# Search for the biaxial strain in its plane at which BN (single layer) reaches a target maximum zone-centre phonon frequency without LO shift

The maximum zone-centre phonon frequency without LO shift of BN (single layer) is to reach 1308 cm⁻¹, within 6 cm⁻¹, by choice of the biaxial strain in its plane. Runs use PBE in GPAW. Calculations can be run at 0, +0.75, +1.5 and +2.25 % only.

The first run, at +2.25 %, gives 1224 cm⁻¹.
Because the first run, at the end of the range, already came out too low, the search moves to the remaining side and continues with +1.5 %: 1264 cm⁻¹.
By a straight line through the last two runs, the target lies near +0.68 %. At +0.75 %, the nearest available setting, the result is 1305 cm⁻¹.
This meets the target within the tolerance. The search ends after three runs.